The search covers 16 crystals that contain ruthenium, with the aim of finding a density of 7.7 g/cm³ (tolerance 0.3 g/cm³). Candidates were calculated one after another with PET-OMat-S in UPET. Each candidate is listed below with its mean atomic mass, which was available before the search.

| candidate | mean atomic mass (u) |
|---|---|
| CoNiRu2Si8 (R3m) | 45.37 |
| TaCuRhRu (P4mm) | 112.12 |
| LaRu2Ge2 (I4/mmm) | 97.26 |
| SrRuNO2 (P4/mmm) | 46.94 |
| PdRuSiGe (Pmn2_1) | 77.05 |
| Co3IrRu2 (P-3m1) | 95.19 |
| Co3Pd2RuSi3 (Amm2) | 63.88 |
| FeRu (R-3m) | 78.46 |
| FeRuSi4 (Pmma) | 44.88 |
| TiTaPtRu (Pmmm) | 131.24 |
| NiPtRu2 (P3m1) | 113.98 |
| Sc2Cu3Ru3C2 (P-4m2) | 60.78 |
| NiPtRuSi6 (Imm2) | 58.15 |
| Ru4GeB (P4mm) | 81.29 |
| GdRu2 (cubic Laves) | 119.80 |
| Cr3RuCN3 (P3m1) | 38.89 |

Within crystals that contain ruthenium, earlier results link a higher mean atomic mass to a higher density in most cases. The candidates were chosen on this basis.

1. The first candidate is NiPtRu2, with a density of 13.9 g/cm³.
2. This is above the target, so a crystal with a lower mean atomic mass was chosen next: SrRuNO2, whose mean atomic mass is 46.94 u. It gives 6.3 g/cm³.
3. Connecting the last two results by a straight line gives a mean atomic mass of about 59.29 u for the target. The next candidate, NiPtRuSi6 (58.15 u), gives 6.5 g/cm³.
4. The result is too low. The next candidate, PdRuSiGe, has a higher mean atomic mass (77.05 u) and gives 8.6 g/cm³.
5. A straight line through the last two points reaches the target at a mean atomic mass of about 68.95 u. Among the candidates not yet calculated, Co3Pd2RuSi3 (63.88 u) is closest and yields 8.5 g/cm³.
6. The value lies above the target. Sc2Cu3Ru3C2, whose mean atomic mass is lower at 60.78 u, was calculated next and gives 7.7 g/cm³.

This crystal is the one sought, and the search ends after six runs.